The aim here is to find the biaxial strain in the (11-20) plane at which Ba2Ag2BiP (P-6m2) attains a strain normal to the plane of 1.044 %, to within 0.100 %. The answer comes from calculations with PET-MAD-S 1.6, run in UPET. Calculations are available only at the following settings: -1.5, -0.75, +0.75 and +1.5 %.

An initial run is made at -0.75 %, and it gives 0.496 %.

It is well established that a crystal that is stretched in a plane usually gets thinner across it. As the current result was too low, the setting -1.5 % was the sensible next choice, and it returned 1.038 %.

The result falls within the tolerance, which concludes the search.